### Finding the biaxial strain in the (11-20) plane that gives Sn (P6_3/mmc) a chosen mean nearest-neighbour distance

The question is at which biaxial strain in the (11-20) plane the mean nearest-neighbour distance of Sn (P6_3/mmc) reaches 2.804 Å. A tolerance of 0.001 Å is allowed. Calculations with GFN1-xTB in tblite answer it. Only the following settings can be computed: -0.8, 0, +0.8 and +1.6 %.

The first run is at 0 %. It gives 2.813 Å.

The value so far is too high. We know that stretching a crystal usually moves its atoms apart. The next setting is therefore −0.8 %. It gives 2.804 Å.

The target of 2.804 Å is met within the tolerance. The search stops here.